**Biaxial strain in its plane and the mean nearest-neighbour distance of TaSn3Se8 (single layer): locating a target value**

Find the biaxial strain in its plane for which the mean nearest-neighbour distance of TaSn3Se8 (single layer) equals 2.6436 Å, within 0.0008 Å. The calculations use PBEsol and run in VASP. Calculations are available only at 0, +1, +2 and +3 %.

We start at 0 %. The result is 2.6382 Å. We have a value that is too low. It is known that stretching a crystal usually moves its atoms apart. This points to +1 % as the next setting. That run gives 2.6439 Å. This value is close enough to the target of 2.6436 Å. The search stops here. If we interpolate between the runs, the value 2.6436 Å lies at about +0.95 %.